# Which of the point defects in crystals that contain nitrogen has the target maximum gap near the Fermi level?

Which of 12 point defects in crystals that contain nitrogen has a maximum gap near the Fermi level of 1.5 eV, within 0.1 eV? We calculate the maximum gap near the Fermi level one candidate at a time with PBEsol in Quantum ESPRESSO.

For each candidate, the change in volume per atom from earlier calculations is as follows.

| candidate | crystal structure | defect | change in volume (%) |
|---|---|---|---|
| Y2Sc5InN8 | C222 | 20% Ti | -2.470 |
| YGa3N4 | P-43m | Cd-doped, cell of 32 atoms | -0.914 |
| GaAlN2 | Pmn2_1 | Cd-doped, cell of 32 atoms | 2.152 |
| ScGaInN3 | P3m1 | Zn-doped, cell of 24 atoms | 0.377 |
| Sc2Al2InN5 | R-3m | 12.5% Zr | 0.449 |
| Sc3InN4 | I4/mmm | Ti-doped, cell of 32 atoms | -1.245 |
| Ga3AlN4 | Pm | Cd-doped, cell of 32 atoms | 2.131 |
| Sr2ZnN2 | I4/mmm | Ag-doped, cell of 25 atoms | 0.216 |
| BN | zinc blende | O-doped, cell of 54 atoms | 0.337 |
| Si2GeSn3N8 | Pm | 6.25% C | 1.009 |
| Ga2InN3 | P3m1 | Hg-doped, cell of 24 atoms | 0.328 |
| GaN | wurtzite | Na-doped, cell of 36 atoms | 1.952 |

In earlier results for point defects in crystals that contain nitrogen, the ones whose change in volume per atom is larger mostly have a maximum gap near the Fermi level that is larger, so the change in volume per atom is a useful guide here.

The first candidate is Ag-doped Sr2ZnN2, and its maximum gap near the Fermi level comes out as 0.8 eV. That is too low, so a crystal with a larger change in volume per atom is next: Si2GeSn3N8 with 6.25% C, whose change in volume per atom is 1.009 %. It gives 0.2 eV. With Si2GeSn3N8 with 6.25% C, the result went the wrong way despite the rule of thumb. The change in volume per atom is not the whole story, but we continue. Since the value falls short of the target, the next candidate has a larger change in volume per atom. This is Cd-doped GaAlN2 (2.152 %), which yields 2.5 eV. Following a straight line through the two latest results, we aim for a change in volume per atom of about 1.655 %. That points to Na-doped GaN (1.952 %), which gives 1.6 eV. So this is the one, and no further candidates need checking.